# Looking through crystals of space group Pmm2 for a set value of bulk modulus

We have 15 crystals of space group Pmm2 and want the one whose bulk modulus is 51.1 GPa, give or take 1.0 GPa. Using PBE in GPAW 26.7.0, we compute the bulk modulus candidate by candidate. From earlier calculations we already know the volume per atom of each candidate:

```
candidate   volume per atom (Å³)
AlInAsP                     24.8
MgCdSeS                     26.2
CdHgSeS                     28.3
Ga4As3P                     23.3
ZnCdSeS                     24.6
AlInBiP                     29.2
In4SbAsP2                   29.4
CaCdAsI                     39.8
SrZrTiPbO6                  13.8
CdHgTeSe                    33.2
AlBSbAs                     21.1
Ge7Pb                       26.1
Cd4Te2SeS                   31.6
CaCdSeS                     30.5
Cd2Hg2SeS3                  27.4
```

We can use a trend from earlier results. For crystals of space group Pmm2, the bulk modulus is mostly lower where the volume per atom is larger. The first candidate, AlInBiP, comes out at 48.5 GPa. Since the result is below the target, we pick CdHgSeS, with a smaller volume per atom of 28.3 Å³. Result: 47.7 GPa. The rule of thumb fails for CdHgSeS, whose result moves away from the target. The volume per atom is not everything, so the search goes on. Since the result is below the target, we pick Cd2Hg2SeS3, with a smaller volume per atom of 27.4 Å³. Result: 49.2 GPa. That is too low, so next we take a crystal with a smaller volume per atom: MgCdSeS, whose volume per atom is 26.2 Å³. It gives 49.8 GPa. Too low, so we move to a smaller volume per atom and try AlInAsP (24.8 Å³), which gives 64.5 GPa. That is too high, so next we take a crystal with a larger volume per atom: Ge7Pb, whose volume per atom is 26.1 Å³. It gives 51.8 GPa. This is the crystal we were looking for, found after six runs.